For Mo2Te3Se (P-6m2), the biaxial strain in the (0001) plane is sought at which the density equals 7.523 g/cm³ within 0.020 g/cm³. The search uses rev-vdW-DF2 as implemented in VASP 6.6.1. Runs may be carried out at -3, -2, -1 and 0 %, and at no other settings.

Run one is made at −3 % and gives 7.866 g/cm³. The value so far is too high. Since stretching a crystal usually lowers its density, the next setting lies on the side this indicates, and −2 % gives 7.747 g/cm³.

On a linear estimate from the two most recent runs, the target lies near −0.1 %. A run at 0 %, the nearest available setting, gives 7.517 g/cm³. The result is within tolerance, which concludes the search.